We wish to identify which of 11 films that contain silicon comes within 0.02 eV of a work function of 4.70 eV. Each candidate is calculated separately in GPAW 26.7.0 with PBEsol. Earlier calculations have already given the mean nearest-neighbour distance of every candidate. These values are collected in the following table.

```
candidate       crystal structure    film  mean nearest-neighbour distance (Å)
VWSi2Ge2(110)              P4/mmm   9.1 Å                               2.5372
TaSiGe(0001)               P3_212  11.1 Å                               2.5900
W3Mo2Si10(100)               C2/m   8.3 Å                               2.5527
Si3GeC2(010)                   Cc  15.2 Å                               1.9618
TaW3Si8(010)                 Cmmm   7.9 Å                               2.5356
TiNiSi(110)          half-Heusler   5.9 Å                               2.3201
Si3Ge3SnC(010)                 Cm   7.7 Å                               2.1601
Ru2SiGe(001)                 P2_1   4.8 Å                               2.4278
Ir2RuSi6(100)              I4/mmm   5.9 Å                               2.4015
NiSi(001)                   P2_13   8.9 Å                               2.3127
TiTaSi4(010)                 Amm2   7.1 Å                               2.4709
```

Earlier results for films that contain silicon show that those with a larger mean nearest-neighbour distance mostly have a smaller work function. We use this trend to guide our choice.

We begin with W3Mo2Si10(100). Its work function comes out as 4.55 eV. This is too low, so we next choose a crystal with a smaller mean nearest-neighbour distance: Ru2SiGe(001), whose mean nearest-neighbour distance is 2.4278 Å. It gives 4.77 eV. A straight line through the last two results places the target at a mean nearest-neighbour distance of about 2.4675 Å. Of the remaining candidates, TiTaSi4(010) comes nearest, with 2.4709 Å, and it gives 4.71 eV. With this result we have found the crystal we were looking for, and no further candidates need to be examined.